At what pressure does TiTaSi4 (F222) reach a change in volume per atom of -2.237 %, to within 0.300 %? Calculations with MACE-MPA-0 in MACE can settle this. The settings available are 4, 8, 12 and 16 GPa. No other values can be run.

A first calculation at 8 GPa comes out at -4.043 %. This falls short of the target. To find out which way to move, the next run is at 4 GPa, and it comes out at -2.123 %. That is within the tolerance, so the search stops here.